We need the share of P replaced by Sb that brings the density of NaMgP (P6_3mc) to 2.885 g/cm³, within 0.060 g/cm³. Runs are made with r2SCAN in GPAW. Results can be obtained only for 0, 25, 50, 75 and 100 %.

We begin at 75 % and get 2.673 g/cm³.

The value is below target. To find the direction, we run at 100 %. Result: 2.897 g/cm³.

This is within the tolerance. The search ends after two runs.